Using SevenNet 0.13.0 with SevenNet-l3i5+D3(BJ), the search determines the biaxial strain in the (10-10) plane at which the density of ZnSnO3 (R-3) equals 6.528 g/cm³, within a tolerance of 0.005 g/cm³. Runs are possible only at the following settings: -0.5, 0, +0.5 and +1 %.

A first calculation at 0 % yields 6.602 g/cm³. It is known that stretching a crystal usually lowers its density. With the value so far too high, the workflow continues on the side this indicates and calculates +1 %, which yields 6.530 g/cm³. With this, the target of 6.528 g/cm³ is met within the tolerance, and no further runs are needed.